We search 10 crystals that contain hafnium for a formation energy of −2.28 eV/atom, allowing 0.07 eV/atom either way. One candidate at a time, the formation energy is calculated with PBEsol in GPAW. From earlier calculations, we already know the mean nearest-neighbour distance of each candidate. The table below lists these values.

| candidate | structure | mean nearest-neighbour distance (Å) |
|---|---|---|
| ZrHfNb2Si4 | Pmmm | 2.627 |
| MgZrHf2 | Pmm2 | 3.071 |
| Zr2HfMoSi4 | Pmmm | 2.646 |
| HfSiGe2O8 | Immm | 1.858 |
| HfAl3 | Cu3Au type | 2.872 |
| Hf3TiC4 | Cmmm | 2.255 |
| Hf2Sn2SeS7 | Cm | 2.541 |
| Hf2TaC3 | Immm | 2.260 |
| ZrHf2TiVN5 | Imm2 | 2.153 |
| HfSiGeSnO8 | Pmmm | 1.928 |

Earlier results for crystals that contain hafnium show that those with a larger mean nearest-neighbour distance mostly have a higher formation energy as well. We use this to guide the choice among the candidates.

The first candidate is ZrHf2TiVN5, and its formation energy comes out at −1.71 eV/atom.

The value lies above the target, so we turn to HfSiGe2O8, whose mean nearest-neighbour distance of 1.858 Å is smaller. It comes out at −2.34 eV/atom.

With that, this crystal meets the target of −2.28 eV/atom, and no further candidates need checking.